Which of these 11 crystals that contain calcium reaches a mean nearest-neighbour distance of 1.93 Å (within 0.02 Å)? We check one candidate after another with MACE-MPA-0 calculations in MACE.

Here are the candidates with their known mean atomic mass:

| candidate | structure | mean atomic mass (u) |
|---|---|---|
| Ca2ZnN2 | I4/mmm | 34.7 |
| CaHgGeSe3 | P-6 | 91.7 |
| Ca2InAuO4 | P4/mmm | 57.0 |
| SrCaRu2O6 | Fm-3m | 42.6 |
| CaNiAuP2 | I-4m2 | 71.5 |
| CaNi2O4 | I4_1/a | 31.6 |
| CaMgS2 | R-3m | 32.1 |
| BaCaNb2O6 | Fm-3m | 45.9 |
| SrCaZrTiO6 | P4_2/m | 36.3 |
| CaZnO2 | Cm | 34.4 |
| CaNi2P2 | I4/mmm | 43.9 |

The choice is guided by a trend seen in earlier results for crystals that contain calcium: the ones with a higher mean atomic mass mostly have a larger mean nearest-neighbour distance.

1. Our first calculation is for SrCaZrTiO6. The result is 2.11 Å.
2. Too high, so the next candidate should have a lower mean atomic mass. We take CaNi2O4 (31.6 u) and get 1.92 Å.

So this crystal matches within the tolerance, and the search stops here.